Finding the pressure that gives CdTe (wurtzite) a target lattice parameter a

Our aim is a lattice parameter a of 4.676 Å for CdTe (wurtzite), within 0.003 Å. The setting to vary is the pressure, and each run is a PBE calculation in VASP. Runs can be done at 0, 0.5, 1 and 1.5 GPa, but not at any setting in between or beyond.

Our starting point is 1.5 GPa, which gives 4.613 Å. The current result is too low. Given that pressure usually shortens the lattice parameters, the setting 0.5 GPa is the sensible next step, and it yields 4.653 Å. From a straight line through the two latest results, the target should be reached at about -0.08 GPa. Running at 0 GPa, the nearest option, gives 4.675 Å. That meets the target of 4.676 Å. The search is complete after three runs.